The goal is to find the strain along [100] under uniaxial stress that brings the volume per atom of SnPb2SeS2 (I4mm) to 27.622 Å³, with a tolerance of 0.008 Å³. Each run is a MACE-MPA-0 calculation in MACE 0.3.16. The available runs cover 0, +0.5, +1 and +1.5 %, and no other settings.

Starting at 0 %, we obtain 27.596 Å³. We move to +1 %, since the value so far is too low and stretching a crystal usually gives it more volume. This run gives 27.678 Å³. Fitting a straight line through the last two runs gives about +0.32 % for the target. The next run is therefore at +0.5 %, the nearest available setting, and gives 27.636 Å³. The target of 27.622 Å³ sits between the results for 0 % and +0.5 %, but no setting lies between these two, and neither result is within the tolerance. The closest is +0.5 %, with 27.636 Å³. A straight line through both results hits the target at about +0.33 %.